## Finding the strain along a shortest lattice vector under uniaxial stress that gives Sn2SeS3 (single layer) the mean nearest-neighbour distance we want

Our goal here is a mean nearest-neighbour distance of 2.5515 Å for Sn2SeS3 (single layer), within 0.0020 Å. We vary the strain along a shortest lattice vector under uniaxial stress and calculate each setting with PBEsol in VASP 6.6.1. The runs are limited to 0, +1.5, +3 and +6 %, and nothing in between.

We start at 0 % and get 2.5867 Å. Starting at an end of the range, we get a value that is too high. That leaves one direction to search in. +3 % comes next and gives 2.5723 Å.

The linear estimate from the last two runs puts the target at about +7.3 %. So we go to +6 %, the nearest setting we have, which gives 2.5501 Å. We are within the tolerance now, so we can stop. In total it takes three runs.

The table below lists every run from above, in the order we ran them.

```
strain (%)  mean nearest-neighbour distance (Å)
0                                        2.5867
3                                        2.5723
6                                        2.5501
```